Using CP2K at the LDA level, we search for the biaxial strain in the (001) plane that brings the minimum direct gap of YScSi2O7 (C2) to 4.67 eV within 0.01 eV. Prior to these calculations, the geometries were relaxed using PBE. We considered exclusively the values -1.5, -0.75, 0, +0.75 and +1.5 %.

A first calculation at -0.75 % returns 4.71 eV. The value exceeds the target. Since a single run gives no direction, we try +0.75 % next, obtaining 4.59 eV. Following a straight line through the latest pair of runs points to roughly -0.25 %. The calculation at 0 % returns 4.67 eV. This lies within the tolerance of the target, so the search ends after three runs.

The table below collects every run reported here, ordered as carried out.

\begin{tabular}{lr}
\hline
strain (\%) & minimum direct gap (eV) \\
\hline
-0.75 & 4.71 \\
0.75 & 4.59 \\
0 & 4.67 \\
\hline
\end{tabular}